Screening sheets that contain platinum by ionisation energy

Search among 13 sheets that contain platinum for an ionisation energy of 6.19 eV, within 0.04 eV. Each candidate is calculated separately with rev-vdW-DF2, using Quantum ESPRESSO.

Earlier calculations give the band gap for each candidate, as listed below.

| candidate | form | band gap (eV) |
|---|---|---|
| PtSnSe2S2 | 3 layers | 0.875 |
| PtSn2S6 | 2 layers | 1.397 |
| PtSe2 | 2 layers | 0.302 |
| PdPt3S8 | 2 layers | 0.654 |
| PdPtS4 | 2 layers | 0.255 |
| PtSnS4 | 2 layers | 0.956 |
| PtSeS | single layer | 1.427 |
| PtSnP2Se6 | 2 layers | 0.812 |
| Pt3Se4S2 | 2 layers | 0.467 |
| PtSnSe4 | 3 layers | 0.401 |
| NiPtO4 | 2 layers | 0.534 |
| ZnPtO2 | 2 layers | 0.727 |
| PtS2 | 4 layers | 0.526 |

Earlier results for sheets that contain platinum show that those with a larger band gap mostly have a higher ionisation energy. This guides the choice of the next candidate.

First candidate: PtS2, with 5.69 eV. Since the value is below the target, we move to a larger band gap and take PtSnP2Se6, whose band gap is 0.812 eV. The result is 5.56 eV. PtSnP2Se6 breaks the rule of thumb: its result is further from the target. Other factors than the band gap matter here. The search continues. To raise the result, PtSn2S6 is taken next, with a larger band gap of 1.397 eV. It gives 6.45 eV. Too high. Next is a crystal with a smaller band gap, namely PtSnS4 (0.956 eV), which gives 6.20 eV. This is the crystal that was looked for. The search took four runs.